Calculations with r2SCAN in the unnamed plane-wave code are used to find the pressure that brings the density of CsLiZnF4 (P4/mmm) to 4.648 g/cm³, within 0.030 g/cm³. Calculations can be done at 0, 2, 4, 6 and 8 GPa and at no other setting.

The first run, at 8 GPa, gives 4.780 g/cm³. It is known that pressure raises the density. With the current value too high, the search continues at 4 GPa, which yields 4.505 g/cm³. The last two runs, joined by a straight line, point to about 6.1 GPa. At 6 GPa, the nearest setting available, the result is 4.651 g/cm³. That meets the target: at 6 GPa the value is 4.651 g/cm³, after three runs.